**Finding a crystal with a chosen lattice parameter a among crystals of space group P3m1 that contain antimony**

Among 11 crystals of space group P3m1 that contain antimony, one with a lattice parameter a of 4.362 Å is sought. The tolerance is 0.020 Å. Calculations run one by one with GPAW 26.7.0 and r2SCAN. The candidates and their known mean atomic masses are listed below.

| candidate | mean atomic mass (u) |
|---|---|
| Al3Sb2N | 56.41 |
| Al2Ga2SbAs3 | 67.49 |
| GaIn2Sb3 | 110.77 |
| Al2Ga3InSb6 | 92.38 |
| AlIn2Sb3 | 103.65 |
| AlIn2SbAs2 | 88.04 |
| AlGa2SbAs2 | 73.01 |
| In6Sb2P3N | 86.61 |
| Al3In3Sb4P2 | 81.20 |
| Sb8TeSe3 | 111.55 |
| Al2GaSb2As | 73.69 |

This search draws on earlier results for crystals of space group P3m1 that contain antimony. In those, the lattice parameter a was mostly larger when the mean atomic mass was higher. The next candidate is chosen accordingly. Candidate one is Al2GaSb2As. The calculated value is 4.240 Å. The target is higher. Hence In6Sb2P3N is tried, whose mean atomic mass is higher at 86.61 u. Its value is 4.209 Å. The result for In6Sb2P3N moved away from the target. This runs against the rule of thumb. So the mean atomic mass is not all that counts. The search goes on. A result that is too low calls for a higher mean atomic mass. The candidate AlIn2Sb3 has 103.65 u. It yields 4.539 Å. If the last two results are joined by a straight line, the target corresponds to a mean atomic mass of roughly 94.51 u. Among those not yet calculated, Al2Ga3InSb6 (92.38 u) is nearest, and the result is 4.372 Å. With this result the search is complete after four runs. This crystal is the answer.